For MgZn3S4 (P3m1), the question is which biaxial strain in the (0001) plane gives a volume per atom of 20.46 Å³, within 0.05 Å³. Calculations with PBEsol, run in VASP 6.6.1, are used to answer it. Keep in mind that runs exist only for 0, +1, +2 and +3 %, so the answer must be one of these settings.

At 0 %, the starting point, the result is 20.03 Å³. The value so far is too low. Since stretching a crystal usually gives it more volume, the next setting to try is +2 %, which gives 20.56 Å³. The target lies between the results at 0 % and +2 %, so the next run is at +1 %, between the two. It gives 20.30 Å³. The target of 20.46 Å³ lies between the results for +1 % and +2 %, which are neighbouring settings, but neither result is within the tolerance. The closer of the two is +2 %, at 20.56 Å³. A straight line between the two results reaches the target at about +1.6 %.